**Candidates among crystals of space group P4/mmm that contain oxygen for a required maximum zone-centre phonon frequency without LO shift**

Which of 8 crystals of space group P4/mmm that contain oxygen has a maximum zone-centre phonon frequency without LO shift of 736.20 cm⁻¹, within 10.00 cm⁻¹? The maximum zone-centre phonon frequency without LO shift is calculated with MACE-MPA-0 in MACE 0.3.16, one candidate at a time. Earlier calculations have given the bulk modulus for every candidate. These values are collected below.

| candidate | bulk modulus (GPa) |
|---|---|
| Sr2TiBiO6 | 126 |
| K3Ta2NbO9 | 170 |
| Eu2TiSnO6 | 164 |
| NdTiSO2 | 144 |
| KSrNb2O6 | 162 |
| EuTiSO2 | 136 |
| Ba2NbAlO6 | 144 |
| Ba2LaTi3O8 | 140 |

In earlier results for crystals of space group P4/mmm that contain oxygen, the bulk modulus and the maximum zone-centre phonon frequency without LO shift mostly rise together: a higher bulk modulus is accompanied by a higher maximum zone-centre phonon frequency without LO shift. The choice of candidates follows this trend.

Starting with K3Ta2NbO9, the result is 793.30 cm⁻¹. The value exceeds the target. Next, Eu2TiSnO6 is chosen for its lower bulk modulus (164 GPa), and 729.89 cm⁻¹ is obtained. The target, 736.20 cm⁻¹, is met by this crystal, which is therefore the one sought.